For InN (zinc blende), the thickness of a film with (110) faces that gives a band gap of 1.2 eV within 0.1 eV is determined with PBEsol, using GPAW. The available settings are limited to 3.5, 7.1, 10.6 and 14.1 Å.

A value of 0.4 eV results from the initial run at 10.6 Å. The value falls short of the target. Since the direction is not known from a single run, a second run is made at 3.5 Å, giving 1.2 eV. This is within the tolerance, and the search ends after two runs.